### Search for a target maximum zone-centre phonon frequency without LO shift among crystals that contain mercury

The aim was to find which of 17 crystals that contain mercury has a maximum zone-centre phonon frequency without LO shift of 162.37 cm⁻¹, within 8.00 cm⁻¹. Candidates were calculated one after another using PET-OMAD-S in UPET.

Earlier calculations provide the bulk modulus for every candidate. These values are given in the following table.

```json
[
  {"candidate": "Hg6Sn2TeSe7 (Pm)", "bulk modulus (GPa)": 42},
  {"candidate": "HgS (P6_3mc)", "bulk modulus (GPa)": 59},
  {"candidate": "Y3Mg3Ag2Hg (Amm2)", "bulk modulus (GPa)": 54},
  {"candidate": "ZnCdHgTe3 (Imm2)", "bulk modulus (GPa)": 43},
  {"candidate": "MgHgSnSe2S2 (C2)", "bulk modulus (GPa)": 26},
  {"candidate": "Zn2Cd3HgSe6 (Cm)", "bulk modulus (GPa)": 54},
  {"candidate": "Cu2HgSnTeSeS2 (Cm)", "bulk modulus (GPa)": 61},
  {"candidate": "Zn2CdHgTe4 (R3m)", "bulk modulus (GPa)": 44},
  {"candidate": "CdHgS2 (P3m1)", "bulk modulus (GPa)": 59},
  {"candidate": "HgCdTe2 (P3m1)", "bulk modulus (GPa)": 40},
  {"candidate": "BaSrHgP2 (P3m1)", "bulk modulus (GPa)": 43},
  {"candidate": "Hg4PbSe2S3 (I4mm)", "bulk modulus (GPa)": 62},
  {"candidate": "BeHgS2 (P4/mmm)", "bulk modulus (GPa)": 92},
  {"candidate": "MgZn3Hg2Se6 (Cm)", "bulk modulus (GPa)": 54},
  {"candidate": "Cd3Hg3SeS5 (P3m1)", "bulk modulus (GPa)": 57},
  {"candidate": "TlHg (CsCl type)", "bulk modulus (GPa)": 32},
  {"candidate": "MgZnHgTe3 (Imm2)", "bulk modulus (GPa)": 41}
]
```

Among crystals that contain mercury, a higher bulk modulus mostly goes with a higher maximum zone-centre phonon frequency without LO shift, according to earlier results. We use this to guide the search. For the first candidate, Y3Mg3Ag2Hg, the maximum zone-centre phonon frequency without LO shift came out as 268.20 cm⁻¹. The last result exceeded the target. We therefore moved to a lower bulk modulus and calculated TlHg (32 GPa), obtaining 60.01 cm⁻¹. The value was too low. The next candidate, ZnCdHgTe3, has a higher bulk modulus of 43 GPa, and it gave 174.29 cm⁻¹. A straight line through the last two results puts the target at a bulk modulus of about 42 GPa. Of the remaining candidates, Hg6Sn2TeSe7 comes nearest, at 42 GPa, and it gave 167.34 cm⁻¹. It is therefore the crystal that was looked for. The search required four runs.